We have 12 crystals with the rock-salt structure and want one with a lattice parameter a of 4.6430 Å, allowing 0.0800 Å. Calculations with RPBE in GPAW are made for one candidate at a time. The following table gives the mean atomic mass of all candidates, known before the search begins.

```
candidate,mean atomic mass (u)
AlSb,74
TaC,96
InP,73
GaP,50
PbTe,167
LuBi,192
SiC,20
PbSe,143
ScN,29
YBi,149
AlAs,51
MgS,28
```

For crystals with the rock-salt structure, earlier results suggest that mean atomic mass and lattice parameter a mostly rise together. A candidate with a higher mean atomic mass is therefore likely to have a larger lattice parameter a, and we choose accordingly. We begin with GaP, for which the calculation gives 5.2123 Å. Since we are above the target, we choose a crystal with a lower mean atomic mass. SiC, at 20 u, gives 4.0855 Å. A straight line through the last two results puts the target at a mean atomic mass of about 35 u. Among the crystals left, ScN comes nearest, with 29 u, and it gives 4.5384 Å. After three runs, the search ends without a match. Taken together, the results so far and the rule that guided the search place the wanted crystal at a mean atomic mass between 29 u and 50 u, yet none of the untried candidates falls in that range. The closest result was that of ScN, at 4.5384 Å.